A search over pressure for the wanted volume per atom of GeSn (I-4m2)

Take GeSn (I-4m2). We change its pressure until the volume per atom is 21.01 Å³, within 0.08 Å³. The calculations are PBEsol+SOC, done in VASP. Nothing between the listed points is computed. The available settings are 0, 2, 4 and 6 GPa.

We start at 0 GPa. The result is 22.71 Å³. Right now we are too high. From physics, pressure lowers the volume per atom. So the next run should use 4 GPa. That run gives 21.55 Å³.

A linear estimate from the last two points puts the target near 5.9 GPa. We run at 6 GPa, the closest available setting. That gives 21.07 Å³. That is close enough to the target. The search took three runs.

The table below lists every run described so far. They appear in the order in which they were done.

| pressure (GPa) | volume per atom (Å³) |
|---|---|
| 0 | 22.71 |
| 4 | 21.55 |
| 6 | 21.07 |